### Finding the pressure that gives PbTe (CsCl type) a chosen mean nearest-neighbour distance

We want to know at which pressure the mean nearest-neighbour distance of PbTe (CsCl type) reaches 3.3989 Å, within 0.0050 Å. We answer this with HSE06 calculations in the unnamed code. Runs are available at 0, 1.5, 3 and 4.5 GPa and at no other settings.

A first calculation at 0 GPa returns 3.4372 Å.

The value obtained so far is too high. Since pressure usually brings the atoms closer together, the next run uses 1.5 GPa, which gives 3.4016 Å.

This is within the tolerance, so the search is complete.